## Crystals of space group Pmmm that contain sulfur: looking for a suitable lattice parameter c

To find a crystal with a lattice parameter c of 8.48 Å (within 0.03 Å) among 9 crystals of space group Pmmm that contain sulfur, I ran LDA calculations in CP2K, one candidate after another.

For guidance, the table below gives the known mean atomic mass of each candidate.

\begin{tabular}{lr}
\hline
candidate & mean atomic mass (u) \\
\hline
Ge4TeSeS2 & 70.2 \\
Pb4TeSe2S & 143.3 \\
Cd4TeSe2S & 95.9 \\
SnPb3TeSe2S & 132.2 \\
Sn3PbTeSe2S & 110.1 \\
Cd4TeSeS2 & 90.0 \\
Sn4TeSe2S & 99.1 \\
Ge3SnS4 & 58.1 \\
Sn2Pb2TeSe2S & 121.2 \\
\hline
\end{tabular}

Within crystals of space group Pmmm that contain sulfur, earlier results point to a larger lattice parameter c for those with a higher mean atomic mass in most cases, so I used that as a guide.

For Ge3SnS4, the first candidate, the lattice parameter c came out as 7.65 Å. Too low, so I moved to a crystal with a higher mean atomic mass, namely Sn2Pb2TeSe2S (121.2 u), which gave 8.46 Å. So this is the crystal in question, and the search ended after two runs.